## A search for a target minimum direct gap of AlBN2 (P3m1) by adjusting the pressure

For AlBN2 (P3m1), the pressure is varied until the minimum direct gap reaches 1.19 eV within 0.01 eV, with each run calculated by rev-vdW-DF2 in VASP 6.6.1. At settings other than 0, 2, 4, 6 and 8 GPa, no runs could be done.

We start at 6 GPa, which gives 1.25 eV. The value is too high. Since a single run does not show the direction, a second run follows at 4 GPa, giving 1.22 eV.

From a straight line through the last two runs, the target should be reached near 2.0 GPa. The run at 2 GPa, the nearest available setting, gives 1.19 eV. This is within the tolerance, so the search ended after three runs.